The search concerns 13 crystals that contain tantalum. The aim is to find one with an effective hole mass of 2.41 mₑ ± 0.08 mₑ, calculating the candidates one at a time with PBEsol in GPAW. Prior to the calculations, each structure was relaxed using PBE.

Earlier calculations give the band gap for every candidate. The values are as follows.

| candidate | band gap (eV) |
|---|---|
| TaAlO4 (Cmmm) | 1.600 |
| Li3TaTe4O12 (P1) | 2.982 |
| Li2TaNbO6 (Amm2) | 3.328 |
| Li2TaNbO6 (R-3) | 2.730 |
| Li2TaCo3O8 (R-3m) | 0.773 |
| Ba2Ta2O7 (Fd-3m) | 0.927 |
| Ta2PbO6 (R3) | 2.780 |
| TaNbAg2O6 (R3) | 1.928 |
| YTaO4 (Cmmm) | 2.448 |
| Li2TaNbS6 (R3) | 0.733 |
| YTaPb2O6 (Amm2) | 2.716 |
| TaAlPb2O6 (P4/mmm) | 1.465 |
| Ta2NbVO10 (Pm) | 1.506 |

For crystals that contain tantalum, earlier results indicate that the effective hole mass is mostly larger where the band gap is larger. This serves as a guide.

For the first candidate, Li2TaNbO6 (Amm2), the calculated effective hole mass is 3.23 mₑ.

The result exceeds the target. The next candidate should have a smaller band gap, and YTaO4, at 2.448 eV, is chosen. It yields 2.31 mₑ.

By a linear estimate from the last two results, the target corresponds to a band gap near 2.544 eV. YTaPb2O6, with 2.716 eV, is the closest remaining candidate and gives 0.74 mₑ.

The rule of thumb fails for YTaPb2O6, whose result moved away from the target. The band gap is therefore only a partial guide, and the search continues. To raise the value, a candidate with a larger band gap is taken: Li3TaTe4O12, at 2.982 eV. The result is 2.60 mₑ.

The last two results, taken on a straight line, point to a band gap near 2.955 eV. The next candidate is therefore Ta2PbO6, at 2.780 eV, which gives 2.38 mₑ.

This is the crystal sought. The search ends after five runs.